### Selection from films that contain silver by surface energy

Which of 9 films that contain silver has a surface energy of 1.23 J/m², within 0.03 J/m²? The surface energy is calculated for one candidate at a time with EAM in LAMMPS.

From earlier calculations, the mean nearest-neighbour distance values are as follows.

| candidate | crystal structure | film | mean nearest-neighbour distance (Å) |
|---|---|---|---|
| Al3Ag(11-20) | P-6m2 | 13.0 Å | 2.7821 |
| AgMo4(010) | Fmmm | 6.6 Å | 2.7208 |
| MgAg2(110) | C2/m | 11.9 Å | 2.8502 |
| Cu2AgPt(110) | Pmm2 | 8.8 Å | 2.5601 |
| AlAg(11-20) | R-3m | 7.4 Å | 2.7741 |
| AgAu3(100) | I4/mmm | 6.1 Å | 2.7869 |
| Al5Ag(001) | P2/m | 20.8 Å | 2.8378 |
| Ag6Au(11-20) | R-3 | 11.4 Å | 2.8029 |
| Ag8Au(110) | I4/mmm | 12.2 Å | 2.8446 |

The choice follows a trend seen in earlier results for films that contain silver: where the mean nearest-neighbour distance is larger, the surface energy is mostly lower.

The search starts with Al3Ag(11-20), which gives 1.08 J/m².

Since the value is below the target, a candidate with a smaller mean nearest-neighbour distance follows: AgMo4(010), at 2.7208 Å. Result: 1.82 J/m².

Linear estimate: mean nearest-neighbour distance about 2.7697 Å. Nearest remaining candidate: AlAg(11-20), at 2.7741 Å. Result: 1.13 J/m².

The search stops here with no match. For the mean nearest-neighbour distance, the results so far and the search rule give a range of 2.7208 Å to 2.7741 Å, which contains no untried candidate. In total, three runs were made, and the closest was AlAg(11-20) with 1.13 J/m².